**Mean nearest-neighbour distance as a selection criterion for crystals of space group C2**

Among 10 crystals of space group C2 we look for a crystal whose mean nearest-neighbour distance is 2.573 Å to within 0.050 Å. Each candidate is calculated separately with LAK, using VASP.

The mean atomic mass of each candidate is already known and listed below.

<table>
<tr><th>candidate</th><th>mean atomic mass (u)</th></tr>
<tr><td>Hf3WSi2</td><td>129.2</td></tr>
<tr><td>Nb3WSi2</td><td>86.5</td></tr>
<tr><td>Mg10GaTl</td><td>43.1</td></tr>
<tr><td>K2GeSnO4</td><td>41.7</td></tr>
<tr><td>K2GePbO4</td><td>52.8</td></tr>
<tr><td>B3SbO6</td><td>25.0</td></tr>
<tr><td>B3BiO6</td><td>33.7</td></tr>
<tr><td>Ta3WSi2</td><td>130.5</td></tr>
<tr><td>YAl2Ga2InN6</td><td>40.1</td></tr>
<tr><td>In5As3N2</td><td>82.7</td></tr>
</table>

For crystals of space group C2, earlier results indicate that a higher mean atomic mass mostly goes with a larger mean nearest-neighbour distance. The search uses this relation.

We start with B3BiO6, which gives 1.451 Å.

The last value is too low. Choosing a higher mean atomic mass leads to Hf3WSi2, with a mean atomic mass of 129.2 u, which gives 2.650 Å.

A candidate with a lower mean atomic mass should bring the value down. The next one is Nb3WSi2, whose mean atomic mass is 86.5 u, and it gives 2.599 Å.

In total three runs were needed, and the crystal found is Nb3WSi2, with 2.599 Å.